Which of 12 crystals that contain indium has a band gap on the k-point mesh of 1.49 eV, within 0.07 eV? The band gap on the k-point mesh is calculated for one candidate at a time with PBE+U in VASP. A gap below 0.1 eV counts as zero. The candidates and their volumes per atom from earlier calculations are listed in the table.

| candidate | structure | volume per atom (Å³) |
|---|---|---|
| PrGdIn | Pnma | 31.07 |
| Gd3In2Pd6Sn3 | Pmmn | 21.22 |
| EuIn4Au | Cmcm | 26.16 |
| Ga2In2Ni2O9 | Pbam | 13.88 |
| SrMnInO4 | Pnma | 16.15 |
| NaInNiF6 | P321 | 13.34 |
| MnAlInO4 | Imma | 11.92 |
| Mn4GaInO7 | P6_3/mmc | 13.36 |
| InNiCuF6 | P4_2nm | 13.32 |
| Mn4In2O9 | C2/m | 12.58 |
| Sr4In2Fe2O9 | Fmmm | 16.43 |
| Gd2InRu | P6_3cm | 24.18 |

Among crystals that contain indium, those with a larger volume per atom mostly have a smaller band gap on the k-point mesh. Earlier results show this. The search uses it. The search starts with InNiCuF6. The result is 0.00 eV. The result lies below the target. Next is MnAlInO4, with a smaller volume per atom of 11.92 Å³. It gives 1.83 eV. By a straight line through the last two results, the target lies near a volume per atom of 12.18 Å³. Mn4In2O9 comes closest among the rest (12.58 Å³) and gives 0.23 eV. The search ends without a match. The results so far and the rule behind the search put the wanted volume per atom between 11.92 Å³ and 12.58 Å³. No untried candidate falls in that range. The closest result was for MnAlInO4, at 1.83 eV.